We now use GPAW and PBE to find out at what share of Sn replaced by B the lattice parameter a of SnC (zinc blende) comes to 4.77 Å, allowing a tolerance of 0.02 Å. Only the following settings are available for the runs: 0, 6.25, 12.5 and 25 %.

At 12.5 %, the first run comes out at 4.94 Å.

Since the result is too high and one point tells us nothing about the direction, we add a run at 25 %. This gives 4.77 Å. This is near enough to 4.77 Å, so we stop after two runs.